Searching crystals of space group C2/m for a wanted formation energy

Our task is to find, among 13 crystals of space group C2/m, a crystal whose formation energy is -0.40 eV/atom, within 0.04 eV/atom. We use r2SCAN in GPAW 26.7.0 and calculate one candidate after another. Here is the mean nearest-neighbour distance for each candidate, as found in earlier calculations:

```
candidate   mean nearest-neighbour distance (Å)
TaNbRe2                                   2.744
WSiGe                                     2.612
NaPSe2                                    2.448
Hf2TaNbC4                                 2.258
TiAl6Mo                                   2.682
Sn6Te2SeS3                                2.860
W3MoSi6Ge2                                2.606
Ge3SnTe4                                  2.965
Ta2MoC3                                   2.194
MgHf4Pt                                   2.924
LiAsSe2                                   2.486
Si6GeSnO16                                1.791
Ta6WC7                                    2.210
```

Earlier results tell us something useful about crystals of space group C2/m: when the mean nearest-neighbour distance is larger, the formation energy is mostly higher as well. This guides which candidate we pick. For TaNbRe2, the first one we try, the formation energy is -0.22 eV/atom. Since the result is too high, the next candidate should have a smaller mean nearest-neighbour distance. We take TiAl6Mo (2.682 Å) and get -0.41 eV/atom. That is the crystal we wanted. The search ends here.